This search determines the biaxial strain in the (0001) plane that gives NaCNO (R3m) an effective hole mass of 2.498 mₑ within 0.010 mₑ. Each run is a PBEsol calculation in VASP. Only the following settings can be computed: -2.4, -1.2, 0, +1.2 and +2.4 %.

The first run, at 0 %, gives 2.442 mₑ.

The value is too low. A single run gives no direction, so a second run follows at +1.2 %, giving 2.495 mₑ. This meets the target within the tolerance. The search ends after two runs.